Dependence of the electron affinity of MgZn2HgS4 (P3m1) on the thickness of a film with (11-20) faces and search for a target value

The aim is to identify the thickness of a film with (11-20) faces for which the electron affinity of MgZn2HgS4 (P3m1) equals 3.39 eV to within 0.03 eV. This is addressed by calculations with SIESTA 5.4.2 at the PBEsol level. The set of settings for which runs are possible is limited to 3.9, 5.9, 7.8 and 9.8 Å.

The search is started at 7.8 Å, which yields 3.70 eV. The result exceeds the target. The direction of change cannot be inferred from one run alone, so a second run is made at 3.9 Å. It gives 3.24 eV. The target is bracketed by the runs at 3.9 Å and 7.8 Å. A calculation at 5.9 Å, between the two, gives 3.41 eV. The target value, 3.39 eV, is thus reached within the tolerance, and the search was stopped.

In the following table, every run described above is reported in the order of execution.

| thickness (Å) | electron affinity (eV) |
|---|---|
| 7.8 | 3.70 |
| 3.9 | 3.24 |
| 5.9 | 3.41 |